How the biaxial strain in the (0001) plane controls the volume per atom of Ga2PN (P3m1)

In this exercise we ask at which biaxial strain in the (0001) plane the volume per atom of Ga2PN (P3m1) reaches 15.92 Å³, within 0.07 Å³. We answer the question with SevenNet-l3i5 calculations in SevenNet. The set of possible settings is fixed: runs can be made at -3, -1.5, 0, +1.5 and +3 %, but not at any other value.

A first run at +1.5 % gives a value of 16.60 Å³. Since the value is too high and stretching a crystal usually gives it more volume, there is no need to test settings on the other side. The next run, at 0 %, produces 16.26 Å³. Fitting a straight line through the last two runs, we expect the target at about −1.5 %, so the next run is at −1.5 %, the nearest possible setting. It gives 15.92 Å³. This meets the target of 15.92 Å³ within the tolerance, and the search is complete.